# Setting the electron affinity of Ga4Se3S (single layer) by variation of biaxial strain in its plane

Target for this series: an electron affinity of 3.62 eV for Ga4Se3S (single layer), within 0.01 eV, by adjusting the biaxial strain in its plane. Calculations are done with HSEsol in VASP 6.6.1. Structural relaxation was carried out separately, with PBEsol, before the present calculations. Only the settings -1, -0.5, 0, +0.5 and +1 % were available for the calculations.

Starting at 0 %, the calculation yielded 3.49 eV.

As the value is too low and the direction is not yet known, a second point was calculated at -0.5 %. The result was 3.44 eV.

A linear estimate from the last two results places the target near +1.30 %. The run at +1 %, the closest setting available, gave 3.62 eV.

The target is thus met within the tolerance, and the search concludes.